### Selecting from crystals of two elements by minimum direct gap

This search looks for a crystal with a minimum direct gap of 3.2 eV, within 0.2 eV, among 13 crystals of two elements. The minimum direct gap is calculated with r2SCAN in VASP, one candidate at a time. PBEsol was used for an earlier relaxation of the crystal structures.

The search uses the known mean atomic mass of each candidate, given below.

| candidate | structure | mean atomic mass (u) |
|---|---|---|
| Ru2Ge3 | P-4c2 | 84.01 |
| Nb2O5 | C2/m | 37.97 |
| Sn3N4 | P6_3 | 58.88 |
| MgF2 | Pa-3 | 20.77 |
| GeS2 | I-42d | 45.58 |
| InP | zinc blende | 72.90 |
| Na3Bi | Fm-3m | 69.49 |
| CdP4 | P2_1/c | 47.26 |
| Si2Sn | I-4m2 | 58.29 |
| HfO2 | I4_1/amd | 70.16 |
| ZrO2 | I4_1/amd | 41.07 |
| Al2O3 | Pbcn | 20.39 |
| Na3P | P6_3/mmc | 24.99 |

In earlier results for crystals of two elements, the mean atomic mass and the minimum direct gap mostly move in opposite directions. Candidates with a higher mean atomic mass are therefore expected to have a smaller minimum direct gap. This guides the choice.

1. MgF2 is calculated first. It gives 8.0 eV.
2. This result is too high. The next candidate therefore has a higher mean atomic mass. It is Sn3N4, with a mean atomic mass of 58.88 u. Its result is 0.6 eV.
3. A linear estimate from the last two results points to a mean atomic mass of about 45.49 u. The closest remaining candidate is GeS2, with 45.58 u. Its result is 3.1 eV.

This is the crystal the search was looking for. It was found after three runs.